We want the volume per atom of Sc6InN7 (R-3m) to equal 11.454 Å³, within 0.020 Å³. The setting we vary is the pressure. Each run is an optB88-vdW calculation in CP2K 2026.2. Keep in mind that only a few settings are available. They are 0, 2, 4 and 6 GPa.

At 0 GPa, the first calculation yields 11.680 Å³. The current value is too high. Here the physics helps, since pressure lowers the volume per atom. The next setting is therefore 2 GPa. It gives 11.566 Å³. Draw a straight line through the last two runs. It reaches the target at about 4.0 GPa. The nearest available setting is 4 GPa, which gives 11.457 Å³. This value lies within the tolerance. The search ends after three runs.